Among 11 crystals that contain tellurium, I searched for a volume per atom of 19.90 Å³ within 0.70 Å³, running SevenNet-l3i5 in SevenNet for one candidate at a time.

Mean atomic mass is available for all candidates beforehand:

| candidate | structure | mean atomic mass (u) |
|---|---|---|
| Na2TeO4 | Fddd | 34 |
| CdTe | zinc blende | 120 |
| Sc4GeSnTe8 | C222 | 99 |
| HgZnTe2 | P3m1 | 130 |
| LiBTe2 | P3m1 | 68 |
| ZnCdHgTe3 | Imm2 | 127 |
| TeS3 | Im-3m | 56 |
| MgSn2TeO6 | Fm-3m | 49 |
| Cu2SiTe3 | Imm2 | 90 |
| Sn2TeSe | R-3m | 111 |
| Hg5Te3Se2 | R3m | 154 |

Among crystals that contain tellurium, a higher mean atomic mass has mostly gone with a larger volume per atom in earlier results, so the search uses that. I started with Sc4GeSnTe8. Result: 30.58 Å³. Too high. Moving to a lower mean atomic mass, I ran TeS3 (mean atomic mass 56 u) and got 20.32 Å³. This crystal meets the target within the tolerance. Total: two runs.